### Finding the strain along the line at right angles to a shortest lattice vector under uniaxial stress that gives ScTeCl (single layer) a desired minimum direct gap

We want to find the strain along the line at right angles to a shortest lattice vector under uniaxial stress at which ScTeCl (single layer) has a minimum direct gap of 2.165 eV, to within 0.004 eV, using LDA calculations in the unnamed plane-wave code. Calculations are available only at the following settings: 0, +1.2, +2.4 and +3.6 %.

Starting at 0 %, the result is 2.084 eV.
The opening run was placed at the edge of the range of settings. Its result fell short of the target, which leaves only the settings on one side to explore. Moving to +2.4 % gives 2.141 eV.
The last two runs, joined by a straight line, suggest about +3.4 %. We therefore try +3.6 %, the nearest available setting, which gives 2.166 eV.
With that, the target is met within the tolerance, and the search ends.